# Which of the crystals of space group P4/mmm has the density we want

We're looking among 13 crystals of space group P4/mmm for one with a density of 6.7 g/cm³, to within 0.2 g/cm³. We work through them one by one, using r2SCAN in VASP. For guidance, this is the known mean atomic mass of each candidate:

| candidate | mean atomic mass (u) |
|---|---|
| CoPd | 83 |
| RbSr3AsSe2 | 83 |
| BaSn2PbO6 | 68 |
| Al4CoPt | 60 |
| Ba2HfRuO6 | 65 |
| Ta2Al5Ru | 75 |
| LaGa5Pt | 98 |
| Ca2Ni2O5 | 31 |
| ZnPbSe2 | 108 |
| Sc5AlN6 | 28 |
| LaTiAl2O6 | 34 |
| CdCu | 88 |
| LuMg2TaO6 | 50 |

For crystals of space group P4/mmm, a higher mean atomic mass has mostly gone with a higher density in earlier results, so that's a useful guide here.

The first candidate is CoPd, which gives 10.4 g/cm³. The value being too high, the search turns to Sc5AlN6, which has a lower mean atomic mass (28 u). Its calculated value is 4.2 g/cm³. A linear estimate from the last two runs points to a mean atomic mass of around 50 u. So next is LuMg2TaO6, at 50 u, and the result is 6.2 g/cm³. Fitting a straight line through the last two results, we'd want a mean atomic mass of roughly 56 u. Al4CoPt comes closest among the rest at 60 u. It gives 6.3 g/cm³. This is too low. A crystal with a higher mean atomic mass is next. This is BaSn2PbO6, with a mean atomic mass of 68 u. It gives 8.1 g/cm³. A straight line through the last two results puts the target at a mean atomic mass of about 62 u. The closest remaining candidate is Ba2HfRuO6, at 65 u, and it gives 7.9 g/cm³. So here's where we ended up after six runs. Going by the results and the rule we searched with, the crystal we want should have a mean atomic mass between 60 u and 65 u. None of the candidates we haven't tried falls in that window, though. The closest we got was Al4CoPt, at 6.3 g/cm³.